Which biaxial strain in the (100) plane gives Mg3Mn4O7 (Immm) a density of 4.789 g/cm³, within 0.010 g/cm³? Runs with rigid-ion Morse in LAMMPS are carried out until this is settled. Calculations can be carried out only at the following settings: -3.6, -2.4, -1.2 and 0 %.

A first calculation is made at -1.2 %. The result is 4.721 g/cm³.

Because the current value is too low and stretching a crystal usually lowers its density, the setting is moved accordingly. The run at -2.4 % gives 4.794 g/cm³. This agrees with the target of 4.789 g/cm³ within the tolerance, which concludes the search after two runs.